# Screening crystals that contain platinum for a target maximum zone-centre phonon frequency without LO shift

Which crystal should we pick? The candidates are 13 crystals that contain platinum. The goal is a maximum zone-centre phonon frequency without LO shift of 214 cm⁻¹, within 10 cm⁻¹. We compute the maximum zone-centre phonon frequency without LO shift of each candidate separately, with PBEsol in the unnamed plane-wave code. Each candidate's mean atomic mass is known in advance. The table gives it:

```
candidate            mean atomic mass (u)
CoPtCl6 (R-3)                       58.34
PdPtGe (I-4m2)                     124.71
PtSnSe4 (Imma)                     104.95
SrPt2Si (P6_222)                   126.47
MnFe2Pt5 (I4/mmm)                  142.75
Nb2PtSi2 (Immm)                     87.41
FeNi6Pt (P4/mmm)                    75.39
Ti4PdPt3Ge4 (P-43m)                 97.80
PdPtSiGe (Pmn2_1)                  100.55
PtRu2 (Immm)                       132.41
YInPt2P (P4/nmm)                   124.97
Al6Ni2CuPt (P3m1)                   53.79
Pt5Mo (P-62m)                      178.56
```

For crystals that contain platinum, past results show a trend. When the mean atomic mass is higher, the maximum zone-centre phonon frequency without LO shift is mostly lower. We let this guide the search.

The first candidate is PtSnSe4. Its maximum zone-centre phonon frequency without LO shift comes out at 230 cm⁻¹.

Above the target, so the next candidate should have a higher mean atomic mass. PdPtGe, at 124.71 u, gives 231 cm⁻¹.

Against expectation, PdPtGe moved us away from the target. The mean atomic mass does not settle everything. We continue the search. Since the value exceeds the target, the next candidate should have a higher mean atomic mass. This is PtRu2, at 132.41 u, which yields 213 cm⁻¹.

This crystal meets the target, 214 cm⁻¹, and we stop after three runs.